Task: among 12 crystals that contain oxygen, find one whose density is 3.549 g/cm³, within 0.200 g/cm³. Candidates are computed one after another. We use SevenNet-l3i5 in SevenNet 0.13.0. The following table shows the mean atomic mass for each candidate. These values are known in advance.

| candidate | structure | mean atomic mass (u) |
|---|---|---|
| SiO2 | P4_12_12 | 20.03 |
| BiSbO4 | Cmmm | 65.79 |
| HfTiPb2O6 | Amm2 | 73.68 |
| KBiO3 | cubic perovskite | 59.21 |
| LaYScAlO6 | R3 | 39.57 |
| Na2AlGaO4 | P-3m1 | 25.84 |
| InNO4 | P3_221 | 32.14 |
| Ca2TaGaO6 | I4/m | 42.68 |
| In2CdO4 | spinel | 58.01 |
| HfSi2PbO8 | Cmm2 | 47.49 |
| ZrHfPb2O6 | I4/m | 78.01 |
| BaSrZrHfO6 | P2/m | 59.07 |

For crystals that contain oxygen, mean atomic masses and densities mostly rise together in earlier results. So a higher mean atomic mass points to a higher density. The choice follows this rule.

The first calculation is for BaSrZrHfO6. It yields 6.658 g/cm³. This is too high. So a crystal with a lower mean atomic mass comes next. That is InNO4, with a mean atomic mass of 32.14 u. It gives 4.975 g/cm³. Too high. The next candidate needs a lower mean atomic mass. We take SiO2, at 20.03 u. The result is 2.158 g/cm³. A straight line through the last two results puts the target at a mean atomic mass of about 26.01 u. Among those left, Na2AlGaO4 comes nearest, at 25.84 u. It gives 3.555 g/cm³. This crystal fits. The search is complete after four runs.